We ask at which biaxial strain in the (100) plane the density of Cs2Rb2BrCl3 (P4mm) reaches 3.64 g/cm³, within 0.01 g/cm³. PBE+D4 calculations in CP2K answer this. Calculations are available only at -0.8, 0, +0.8 and +1.6 %.

The first run, at −0.8 %, gives 3.71 g/cm³. The value so far is too high. Since stretching a crystal usually lowers its density, the next run uses +0.8 %. It gives 3.63 g/cm³.

The target is reached within the tolerance. In total, two runs were made. Interpolated, the setting for exactly 3.64 g/cm³ is about +0.600 %.